Among 9 crystals that contain gallium, the aim is to find one with a minimum direct gap of 2.1 eV, within 0.1 eV, calculating one candidate at a time with PBE in GPAW. The crystal structures had been relaxed beforehand with PBEsol.

The mean atomic mass is already known for every candidate and is listed below.

```
candidate           mean atomic mass (u)
Ga3In5P8 (C2)                       64.4
Al2GaInP4 (P3m1)                    45.3
ZnGa4CdO8 (F-43m)                   41.8
GaAlSb2 (P3m1)                      85.1
Al2Ga4AsP5 (Pmm2)                   46.9
GaInBi2O6 (R3)                      69.8
AlGaO3 (R3)                         28.9
ScAlGa4In2O12 (P1)                  38.6
AlGaIn4N6 (P3m1)                    53.3
```

As earlier results for crystals that contain gallium show, those with a higher mean atomic mass tend to have a smaller minimum direct gap, which serves as a guide in choosing candidates.

With GaInBi2O6 as the first candidate, the result is 1.7 eV. Since the value is too low, a crystal with a lower mean atomic mass is chosen next. This is AlGaIn4N6, with 53.3 u, and it gives 0.2 eV. With AlGaIn4N6, the result departs from the target rather than approaching it, so mean atomic mass does not account for everything. The search proceeds. With the value too low, AlGaO3 follows, having a lower mean atomic mass of 28.9 u. It gives 4.1 eV. The last two results, joined by a straight line, point to a mean atomic mass of about 41.4 u. With 41.8 u, ZnGa4CdO8 comes closest of the remaining candidates. Its result is 2.1 eV. Since the result is close enough to the target of 2.1 eV, this is the crystal sought, found after four runs.